Here the share of B replaced by Al is varied until the calculated maximum zone-centre vibration frequency of BP (zinc blende) lies within 20.00 cm⁻¹ of 444.61 cm⁻¹. All runs use PBEsol+D3 in SIESTA 5.4.2. No runs can be made between the listed settings, which are 0, 25, 50, 75 and 100 %.

The search begins at 0 %, where the calculation gives 836.33 cm⁻¹.

With the starting setting at the edge of what is available and its result above the target, the search can only proceed in one direction. It moves to 25 %, where the calculation returns 717.52 cm⁻¹.

Drawing a straight line through the two most recent results puts the target near 82 %, so the next run uses the closest available setting, 75 %, and obtains 605.26 cm⁻¹.

The last step moved the value in the right direction but not far enough, so the next run goes further, to 100 %, and gives 448.88 cm⁻¹.

The result is within the tolerance, so the workflow accepts it and stops the search.